Which biaxial strain in the (0001) plane brings the minimum direct gap of WMo3S8 (P-6m2) to 1.619 eV? We accept anything within 0.020 eV. To find out, we run TPSS in Quantum ESPRESSO. One point on the geometry. The structures come from an earlier relaxation with rVV10. Nothing between the listed points is computed. The available settings are -2.4, -1.6, -0.8 and 0 %.

We start at 0 %. The result is 1.387 eV. At the extreme setting used first, the computed value is too low. The remaining settings lie on a single side, and −0.8 % is taken next. It gives 1.481 eV. The last two runs define a straight line. That line reaches the target around −1.97 %. So we go to −1.6 %, which gives 1.575 eV. Still short of the target, though moving the right way. At −2.4 % we get 1.677 eV. The search ends without a match. The results for −2.4 % and −1.6 % lie on either side of 1.619 eV. These settings are neighbours, and neither is within the tolerance. −1.6 % is closest, with 1.575 eV. Between them, a straight line crosses the target at about −1.95 %.